Choosing the biaxial strain in the (0001) plane that gives HfCo6Ge6 (P6/mmm) its target volume per atom

Which biaxial strain in the (0001) plane gives HfCo6Ge6 (P6/mmm) a volume per atom of 13.4 Å³, within 0.1 Å³? Runs with PET-OMat-S in UPET 0.3.1 settle this. The runs are restricted to -2.4, -1.2, 0, +1.2 and +2.4 %, and no other settings are available.

At 0 % the result is 13.2 Å³.

So far the result is too low, and stretching a crystal usually gives it more volume. This points to +1.2 %, where we obtain 13.4 Å³. The target of 13.4 Å³ is met at +1.2 % (13.4 Å³), after two runs.